Identifying, among crystals of space group Pm-3n, a crystal of given volume per atom

Among 11 crystals of space group Pm-3n, one with a volume per atom of 21.86 Å³ to within 0.80 Å³ is sought. Candidates are calculated one after another, using PBE in VASP 6.6.1.

The mean atomic mass of each candidate is already known and is listed below.

```json
[
  {"candidate": "Mo3Se", "mean atomic mass (u)": 91.7},
  {"candidate": "GaAs", "mean atomic mass (u)": 72.3},
  {"candidate": "ZnS", "mean atomic mass (u)": 48.7},
  {"candidate": "GaN", "mean atomic mass (u)": 41.9},
  {"candidate": "GaP", "mean atomic mass (u)": 50.3},
  {"candidate": "Te", "mean atomic mass (u)": 127.6},
  {"candidate": "Ge", "mean atomic mass (u)": 72.6},
  {"candidate": "Zr3H", "mean atomic mass (u)": 68.7},
  {"candidate": "RuB3", "mean atomic mass (u)": 33.4},
  {"candidate": "Sn3Te", "mean atomic mass (u)": 120.9},
  {"candidate": "B3C", "mean atomic mass (u)": 11.1}
]
```

The selection relies on a trend seen in earlier results for crystals of space group Pm-3n: a higher mean atomic mass mostly accompanies a larger volume per atom. Starting with GaP, the calculated volume per atom is 26.02 Å³. Since the value exceeds the target, the search moves to a lower mean atomic mass and takes RuB3 (33.4 u). Its result is 8.22 Å³. A straight line through the last two results places the target at a mean atomic mass of about 46.4 u. Of the remaining candidates, ZnS comes closest, at 48.7 u, and gives 25.12 Å³. Joining the two latest results by a straight line gives a mean atomic mass of roughly 45.7 u for the target. Among those left, GaN, with 41.9 u, lies nearest. Its result is 14.42 Å³. The search concludes with no crystal identified. By the guiding rule and the values obtained in four runs, the mean atomic mass of the wanted crystal should lie between 41.9 u and 48.7 u. Among the candidates not yet tried, none has a mean atomic mass in that range. Of the results, ZnS came closest, at 25.12 Å³.